Finding a target phonon-limited resistivity at 300 K among crystals that contain nitrogen

The task is to find, among 12 crystals that contain nitrogen, a crystal with a phonon-limited resistivity at 300 K of 29.9 μΩ cm, within 2.0 μΩ cm. Candidates are calculated one after another with PBEsol in the unnamed plane-wave code. Values of the Drude plasma energy from earlier calculations are available for all candidates and are listed below.

| candidate | structure | Drude plasma energy (eV) |
|---|---|---|
| Ti2InN | R3m | 3.24 |
| TaWN2 | Imm2 | 5.36 |
| Hf2TiCN2 | P-3m1 | 5.90 |
| Ti3CN2 | I4/mmm | 6.27 |
| Sc2N | I4_1/amd | 2.80 |
| Ca3GeN | Pm-3m | 2.86 |
| TaW2CN2 | P-6m2 | 4.75 |
| ZrHfTiN3 | Imm2 | 7.48 |
| VMoN | I4_1md | 3.54 |
| YZrN2 | R-3m | 6.21 |
| HfTi2C2N | I4mm | 5.03 |
| Hf2TaC2N | P3m1 | 5.54 |

Earlier results for crystals that contain nitrogen show that those with a higher Drude plasma energy mostly have a lower phonon-limited resistivity at 300 K. This guides the choice of the next candidate.

1. We begin with HfTi2C2N, which gives 19.4 μΩ cm.
2. Too low. We move to a lower Drude plasma energy and take TaW2CN2, whose Drude plasma energy is 4.75 eV. The result is 15.3 μΩ cm.
3. The calculation for TaW2CN2 does not follow the rule of thumb, since it moved away from the target. The Drude plasma energy alone is therefore not decisive, and the search continues. Since the value lies below the target, VMoN follows, with its lower Drude plasma energy of 3.54 eV. It yields 31.7 μΩ cm.

VMoN meets the target with 31.7 μΩ cm.